For TiO2 (P4_2/mnm), the biaxial strain in the (001) plane is sought that yields a density of 4.33 g/cm³, with a tolerance of 0.01 g/cm³. Answers are obtained from PBEsol calculations carried out with VASP. In the present work, only the settings -1, -0.5, 0, +0.5 and +1 % were accessible to calculation.

The search starts at 0 % and returns 4.27 g/cm³.

The value obtained so far is too low. Since stretching a crystal usually lowers its density, the next run used -0.5 %, which gave 4.30 g/cm³.

A linear estimate from the last two runs gives about -1.00 %. The nearest setting that can be used is -1 %, yielding 4.33 g/cm³.

This falls within the tolerance, and the search is accordingly concluded.